The question is which of 10 crystals that contain germanium has an effective hole mass of 1.495 mₑ, within 0.040 mₑ. The effective hole mass is calculated for one candidate at a time with PBEsol in FLEUR. The following table shows the band gap of the candidates, as obtained in earlier calculations.

```
candidate	structure	band gap (eV)
HfGeO4	Pmmn	1.19
SiGeSn2O8	P2/m	1.43
Hf2GeO6	P-3m1	2.14
GeSnO4	Cmmm	0.95
BaGeO3	Amm2	0.93
CdGeN2	R-3m	0.36
Si2Ge	P-3m1	0.45
TiNiGe	half-Heusler	0.67
Ba3GeO4	Pm-3m	1.45
Si2GeSnO8	P2/m	2.46
```

For crystals that contain germanium, earlier results suggest that a larger band gap mostly goes with a larger effective hole mass, and the choice of candidates follows this.

1. Starting with GeSnO4, the effective hole mass is 1.282 mₑ.
2. The result is below the target. I turn to a crystal with a larger band gap, HfGeO4 (1.19 eV), which gives 1.512 mₑ.

This is the crystal that was looked for, so the search ends here.